At what share of Ga replaced by Al does the mean nearest-neighbour distance of GaN (zinc blende) come to 1.9106 Å, within 0.0030 Å? The runs below, done with PBEsol in ABINIT, answer this. I should say that runs are possible at 0, 25, 50, 75 and 100 % and at nothing in between.

Starting at 0 %, the result was 1.9504 Å.

Next comes 50 %, with a result of 1.9119 Å. The reason for this choice is that the first run, at an end of the available settings, gave a value that was too high, which leaves only one side open. That meets the target within the tolerance, so there was no need to go further. In all, the search used two runs.